**Which of the crystals that contain magnesium meets a volume per atom target**

One candidate at a time, the volume per atom is calculated with MACE-MPA-0 in MACE until one of 10 crystals that contain magnesium gives 33.67 Å³ within 0.90 Å³. Listed below, the mean atomic mass of every candidate, known beforehand.

| candidate | mean atomic mass (u) |
|---|---|
| MgFePbH6 (F-43m) | 33 |
| La3Mg (Cu3Au type) | 110 |
| Mg3P2 (Pn-3m) | 27 |
| Mg4Te3Se (P-4m2) | 70 |
| MgHgF3 (cubic perovskite) | 56 |
| Mg2ZnCdS4 (Cm) | 44 |
| Mg3ZnO4 (C2/m) | 25 |
| MgSb2O5 (Cmcm) | 43 |
| Mg2Zn2Te3Se (Pmm2) | 80 |
| Mg2SeS (P-4m2) | 40 |

Among crystals that contain magnesium, those with a higher mean atomic mass have mostly had a larger volume per atom in earlier results. The choice follows this trend. Run 1: Mg4Te3Se. Result 32.29 Å³. Being below the target, this result points to a crystal with a higher mean atomic mass. Mg2Zn2Te3Se, whose mean atomic mass is 80 u, gives 30.38 Å³. The value for Mg2Zn2Te3Se went the wrong way. The mean atomic mass is evidently not the only factor. A higher mean atomic mass should raise the result. Candidate La3Mg (110 u) gives 34.01 Å³. The target was 33.67 Å³, and this crystal meets it. Search stopped after three runs.